The volume per atom of HfTiS4 (P-3m1) depends on the biaxial strain in the (0001) plane. The aim is a value of 19.768 Å³, within 0.060 Å³. The runs use rev-vdW-DF2 in VASP 6.6.1. Calculations are available only at -2, -1, 0, +1 and +2 %.

A first calculation at 0 % yields 20.425 Å³. A result that is too high calls for a change of setting. The change is chosen because stretching a crystal usually gives it more volume. -2 % is taken next. It yields 19.777 Å³. This is within the tolerance. The search ends here.